The lattice parameter a of CsF (rock salt) should come to 5.8475 Å, within 0.0100 Å. Runs with r2SCAN in GPAW 26.7.0 search for the pressure that gives it. Runs are possible only at 0, 1, 2, 3 and 4 GPa.

At 4 GPa, the first run gives 5.7955 Å. Because pressure usually shortens the lattice parameters, a value that is too low points to 3 GPa as the next setting. It gives 5.8428 Å. This is within tolerance of the target, so the search ends.